This memo covers a search through 12 crystals with the antifluorite structure for a maximum zone-centre phonon frequency without LO shift of 161.25 cm⁻¹, with a tolerance of 8.00 cm⁻¹. I run PET-MAD-S 1.6 calculations in UPET on one candidate at a time.

I start from the mean atomic mass, which is available for all candidates:

```
candidate,mean atomic mass (u)
Rb2S,67.7
Li2O,10.0
Mg2Pd,51.7
Mg2Sn,55.8
Rb2Se,83.3
Zn2Si,52.9
Al2Cu,39.2
In2Pt,141.6
Ag2Pb,141.0
Li2Te,47.2
Zn2Sn,83.2
Rb2Te,99.5
```

Earlier results for crystals with the antifluorite structure show that those with a higher mean atomic mass mostly have a lower maximum zone-centre phonon frequency without LO shift. This relation guides the choice among the candidates. The first calculation, for Mg2Pd, gives a maximum zone-centre phonon frequency without LO shift of 253.80 cm⁻¹. Since the result is above the target, I picked a crystal with a higher mean atomic mass: Rb2Se, at 83.3 u. It gives 99.86 cm⁻¹. The straight line through the last two results meets the target near a mean atomic mass of 70.7 u, so I ran Rb2S, whose mean atomic mass of 67.7 u is the closest left. It gives 146.54 cm⁻¹. From the last two runs, a straight line reaches the target at a mean atomic mass of about 62.8 u. I took Mg2Sn (55.8 u), the nearest one left, and got 220.65 cm⁻¹. Search status: ended without a candidate. The guiding rule, applied to the results so far, places the wanted mean atomic mass between 55.8 u and 67.7 u. None of the candidates I have not yet tried lies in that window. For reference, the closest value I obtained was 146.54 cm⁻¹, for Rb2S.